Using PBEsol in SIESTA, we calculate the Young's modulus of 13 crystals of two elements one at a time until one reaches 162 GPa, within 20 GPa. Earlier calculations give the formation energy of each candidate:

| candidate | formation energy (eV/atom) |
|---|---|
| CuAu3 (Cu3Au type) | -0.0154 |
| Si3Sn (P-4m2) | 0.1147 |
| Mg3Pd (Cu3Au type) | -0.3371 |
| NaSn3 (Cu3Au type) | -0.1638 |
| VN (rock salt) | -1.4116 |
| Sn4Pb (I-4m2) | 0.0822 |
| TiZn3 (Cu3Au type) | -0.1991 |
| Si3Ge (R3m) | 0.0137 |
| KPb2 (cubic Laves) | -0.1943 |
| SrSi2 (R-3m) | -0.4123 |
| ZrS (NiAs type) | -1.8368 |
| TaN (WC type) | -1.5810 |
| Li3Ag (Fm-3m) | -0.1225 |

Earlier results for crystals of two elements show that those with a higher formation energy mostly have a lower Young's modulus. We use this to guide the choice.

We begin the search with Si3Ge and obtain 141 GPa.

Since the value lies below the target, we move to a lower formation energy and take CuAu3, at -0.0154 eV/atom. It yields 100 GPa.

CuAu3 goes the wrong way. The rule of thumb fails here, and other factors besides the formation energy matter. We need a higher value, so we choose TiZn3, with a lower formation energy of -0.1991 eV/atom. Its result is 164 GPa.

With this crystal the search is complete after three runs, since it is the one we are looking for.